In this exercise, we look for the biaxial strain in the (001) plane at which SrSe (rock salt) has a static permittivity of 12.4, to within 0.1. The calculations use PBEsol in Quantum ESPRESSO. You can only run the calculation at the following settings: 0, +1, +2 and +3 %.

At 0 %, the first calculation gives 11.4. With +2 %, the next run gives 12.4. This is the only direction left, because the first run used the last setting at one end of the range and its value was too low. This lies within the tolerance of the target, so no further runs are needed.